## Finding the strain along [001] under uniaxial stress that gives Fe2Co3Pt3 (P-4m2) a chosen density

I tried to determine the strain along [001] under uniaxial stress at which Fe2Co3Pt3 (P-4m2) reaches a density of 13.61 g/cm³, allowing a deviation of 0.01 g/cm³. All runs were done with MACE-MPA-0 in MACE. I could only run the calculations at -2.4, -1.2, 0, +1.2 and +2.4 %.

The first calculation was at +2.4 %, and the result was 13.56 g/cm³. The value so far was too low. Since stretching a crystal usually lowers its density, I moved to +1.2 %, which gave 13.62 g/cm³.

The result is within the tolerance, which ended the search after two runs. From an interpolation between the runs, 13.61 g/cm³ itself would be reached at about +1.40 %.